We want the number of layers at which the electron affinity of WS2 (P6_3/mmc) reaches 3.960 eV, within 0.002 eV, and we find it with r2SCAN+rVV10 calculations in VASP 6.6.1. We can only run calculations at 1, 2, 3 and 5 layers, so those are the settings we have to work with.

Our first try is at 1 layer, and it comes out at 3.954 eV.

Starting at an end of the range, we get a value that is too low. That leaves one direction to search in. 3 layers comes next and gives 4.010 eV.

Since 1 layer and 3 layers bracket the target, we go to 2 layers, between the two, and get 3.959 eV.

That falls inside the tolerance around the target, and we are done after three runs.